# Adjusting pressure to reach a target volume per atom in Hf3TiB4 (Cmmm)

Calculations at the PBEsol level in VASP are used here to find at which pressure the volume per atom of Hf3TiB4 (Cmmm) equals 12.389 Å³, within 0.040 Å³. Runs are possible only at the following settings: 0, 3, 6, 9 and 12 GPa.

The first run, at 0 GPa, gives 13.159 Å³. So far the result is too high. It is known that pressure lowers the volume per atom. Following this, the search moves to 6 GPa and obtains 12.756 Å³. Using a straight line through the two latest results gives about 11.5 GPa, and the run at 12 GPa, the nearest setting, gives 12.404 Å³. Here the result falls within the tolerance around the target 12.389 Å³, and the search ends.

In the table that follows, each run described so far is listed in the order in which it was made.

```json
[
  {"pressure (GPa)": 0, "volume per atom (Å³)": 13.159},
  {"pressure (GPa)": 6, "volume per atom (Å³)": 12.756},
  {"pressure (GPa)": 12, "volume per atom (Å³)": 12.404}
]
```